Using VASP with r2SCAN+rVV10, we screen 14 crystals that contain gallium one by one for a minimum direct gap of 1.719 eV within 0.100 eV. From earlier calculations, the candidates have the following volumes per atom:

\begin{tabular}{lrr}
\hline
candidate & structure & volume per atom (Å³) \\
\hline
Ga2TeSe & P-3m1 & 27.46 \\
ScGaS3 & P3m1 & 21.36 \\
Ga2In2AsP3 & Pm & 23.36 \\
GaIn3Se3S & P3m1 & 27.41 \\
Ga3SbAs2 & I-4m2 & 24.47 \\
GaInSe2 & P-6m2 & 27.02 \\
YAl4GaN6 & P3m1 & 11.64 \\
GaSe & R3m & 24.60 \\
Na2AlGaS4 & I-4 & 22.08 \\
Ga4Tl4Se7S & Pm & 27.09 \\
Al2GaP3 & Imm2 & 20.29 \\
Ga2HgSe4 & I-4 & 25.60 \\
GaIn4As3P2 & Imm2 & 25.93 \\
Ga2InBN4 & P3m1 & 10.32 \\
\hline
\end{tabular}

Among crystals that contain gallium, a larger volume per atom has mostly gone with a smaller minimum direct gap in earlier results, and this guides the search.

For Ga2HgSe4, the first candidate, the minimum direct gap is 1.385 eV. The value is too low. Ga2In2AsP3, with a smaller volume per atom (23.36 Å³), gives 0.669 eV. Against the rule of thumb, the value for Ga2In2AsP3 moved away from the target. The volume per atom is therefore only a partial guide, and the search proceeds. To raise the result, the next candidate has a smaller volume per atom: Al2GaP3 at 20.29 Å³, yielding 2.169 eV. From a straight line through the last two points, the target lies at a volume per atom near 21.21 Å³. We calculate ScGaS3 (21.36 Å³) and obtain 1.661 eV. This crystal fulfils the requirement, and the search is complete after four runs.